# Finding the biaxial strain in the (0001) plane that gives SiGe (R3m) a chosen density

Which biaxial strain in the (0001) plane gives SiGe (R3m) a density of 3.755 g/cm³? A deviation of up to 0.005 g/cm³ is accepted. The density is calculated with PBE in VASP 6.6.1. The available settings are -0.5, 0, +0.5 and +1 %. No others can be computed.

Start at 0 %. This gives 3.782 g/cm³. Current value: too high. Because stretching a crystal usually lowers its density, we move to +1 %. Result: 3.721 g/cm³. A straight line through the last two runs reaches the target near +0.44 %. The nearest available setting is +0.5 %, which gives 3.752 g/cm³. Close enough to the target of 3.755 g/cm³. The search ends after three runs.

The table lists all runs in the order they were made.

```json
[
  {"strain (%)": 0, "density (g/cm³)": 3.782},
  {"strain (%)": 1, "density (g/cm³)": 3.721},
  {"strain (%)": 0.5, "density (g/cm³)": 3.752}
]
```